The biaxial strain in the (001) plane is varied until the calculated in-plane stress of Li5GaTeN2 (P4/mmm) comes within 0.06 GPa of 0.58 GPa. All runs use PBE in SIESTA 5.4.2. The setting can take only the values -1, -0.5, +0.5 and +1 %, and no others are available for calculation.

The initial run is made at +0.5 % and gives 0.29 GPa. At this stage the result was too low. It is known that more stretching needs more tensile stress. Accordingly, the search moved to +1 %, where the calculated value was 0.59 GPa. As this is within the tolerance of the target value, no further runs were made. The search required two runs. An interpolation between the runs gives about +0.983 % for exactly 0.58 GPa.